The task: find the biaxial strain in the (0001) plane at which TiS2 (CdI2 type) has a density of 3.405 g/cm³, give or take 0.004 g/cm³. Each trial is a PBE+D3(BJ) calculation run in VASP. Only the settings 0, +0.5, +1 and +1.5 % are open to us, so we work with these.

Run one is at 0 % and yields 3.458 g/cm³.

With the result too high, we use a piece of physics: stretching a crystal usually lowers its density. That puts the next setting at +0.5 %, and the calculation gives 3.430 g/cm³.

A straight line through the last two runs reaches the target at about +0.95 %. The nearest available setting is +1 %, and it gives 3.403 g/cm³.

This meets the target of 3.405 g/cm³ within the tolerance, which took three runs in all.